The band gap of Ba2ZrHfO6 (P4/mmm) as a function of biaxial strain in the (110) plane

The question here: at what biaxial strain in the (110) plane does the band gap of Ba2ZrHfO6 (P4/mmm) reach 5.123 eV, within 0.006 eV? We answer it with HSE06@PBE calculations in GPAW. The crystal structures had been relaxed beforehand, using PBEsol. Calculations can be done at -2.4, -1.6, -0.8 and 0 % and at no other settings.

Our first calculation is at −2.4 %, and it gives 5.060 eV. We started at the edge of the range and landed too low. From here the search can only go one way, so we try −1.6 %. This gives 5.121 eV. That is within the tolerance, so the search ends here after two runs.